# Matching a required maximum zone-centre phonon frequency without LO shift within crystals that contain cobalt

A maximum zone-centre phonon frequency without LO shift of 547.7 cm⁻¹, to within 10.0 cm⁻¹, is sought among 14 crystals that contain cobalt. One candidate at a time is calculated with PET-OMat-S in UPET. Each candidate is listed with its mean atomic mass, which is known beforehand.

| candidate | structure | mean atomic mass (u) |
|---|---|---|
| Fe2Co3Pt | Cmmm | 80.6 |
| TiNbCoSi2 | I-4m2 | 51.2 |
| Co3Au3O8 | R32 | 64.0 |
| VCo4Ru5 | P4/mmm | 79.2 |
| Co5NiCu2 | P4/mmm | 60.1 |
| CoCu2Ag | P-6m2 | 73.5 |
| Fe2Co5 | C2/m | 58.1 |
| CoIr2Ru3 | P-3m1 | 124.4 |
| HfCoSi4 | Amm2 | 58.3 |
| LaCoCuGe2 | I-4m2 | 81.3 |
| FeCo2Pd4 | R-3m | 85.6 |
| Ti2VCo2Ge | P-6m2 | 56.2 |
| LaCoCuSi2 | I-4m2 | 63.5 |
| CoCuSn2 | P-6m2 | 90.0 |

For crystals that contain cobalt, a lower maximum zone-centre phonon frequency without LO shift has mostly been found together with a higher mean atomic mass in earlier results, and candidates are chosen on this basis.

A first calculation is made for LaCoCuGe2, giving 232.0 cm⁻¹.

As the value lies below the target, TiNbCoSi2 is selected, having a lower mean atomic mass of 51.2 u. It gives 544.6 cm⁻¹.

The target, 547.7 cm⁻¹, is met by this crystal, which is therefore the one sought.